This section determines which share of Ga replaced by Al brings the mean nearest-neighbour distance of Sc3Ga2N5 (I4/mmm) to 2.120 Å within 0.002 Å, using r2SCAN in the unnamed code. Calculations are available only at 0, 25, 50, 75 and 100 %.

The initial run is made at 75 % and gives 2.113 Å. The value falls short of the target, but one run alone does not reveal the direction to go. A second run at 100 % gives 2.107 Å. A straight line through the last two runs reaches the target at about 46 %. The nearest available setting is 50 %, which gives 2.119 Å. The result is close enough to 2.120 Å to lie within the tolerance, so the search stops here.